The search seeks, among 12 crystals that contain vanadium, one with a formation energy of -0.40 eV/atom to within 0.04 eV/atom, calculating each candidate in turn with r2SCAN in the unnamed code. The table lists the mean nearest-neighbour distance of each candidate as obtained in earlier calculations.

| candidate | structure | mean nearest-neighbour distance (Å) |
|---|---|---|
| VMoC2 | R3m | 1.9672 |
| VRu2WO8 | Cmmm | 1.9245 |
| VW2Si4Ge2 | Cm | 2.5709 |
| VRu3 | Cu3Au type | 2.6694 |
| VSi | Pnma | 2.4049 |
| V4C3O | Cmmm | 2.0275 |
| VW3Si6Ge2 | C2/m | 2.5888 |
| TiTa2VC2 | P3m1 | 2.1276 |
| VW2Ge6 | C2/m | 2.6492 |
| VCoSi2 | Pmmm | 2.4883 |
| ZrTaVSi6 | P2 | 2.5401 |
| NbV2WSi4 | Pmm2 | 2.5210 |

Candidates are selected according to a trend among crystals that contain vanadium: earlier results show that a larger mean nearest-neighbour distance mostly goes with a higher formation energy.

For NbV2WSi4, the first candidate, the formation energy comes out as -0.21 eV/atom.

Too high, so the search turns to a smaller mean nearest-neighbour distance, choosing VSi (2.4049 Å), which gives -0.42 eV/atom.

The search ends here, as this crystal fulfils the requirement.